Sought: the share of Si replaced by Sn at which the lattice parameter a of Si5Ge3 (Cm) reaches 13.0430 Å, within 0.0800 Å. This is answered by calculations with SevenNet-l3i5 in SevenNet 0.13.0. Runs are restricted to the settings 0, 40, 60, 80 and 100 %.

A first run at 80 % gives 14.2629 Å. The result exceeds the target. To learn the direction, a second run is made at 100 %. It gives 14.7254 Å. The last two runs, joined by a straight line, point to about 27 %. At 40 %, the nearest available, 13.7310 Å is obtained. The step went the right way and fell short, so 0 % is tried next. It gives 13.0509 Å. This is within the tolerance of the target, and the search ends.